A target in-plane stress of −4.2 GPa, with a tolerance of 0.4 GPa, is set for W2Mo2Te5Se2S (Cm). The required biaxial strain in the (100) plane is located by calculations with rVV10 in the unnamed code. Calculations can be carried out at -2.4, -1.2, +1.2 and +2.4 % and at no other settings.

The first run, at +2.4 %, gives 3.6 GPa. Because more stretching needs more tensile stress, and the value so far is too high, the search was moved to −1.2 %. A value of −2.0 GPa was found. A linear estimate from the last two runs places the target at about −2.6 %. The run is made at −2.4 %, the nearest available setting, and gives −4.2 GPa. The result is close enough to −4.2 GPa, so the search is ended. In total, three runs were made.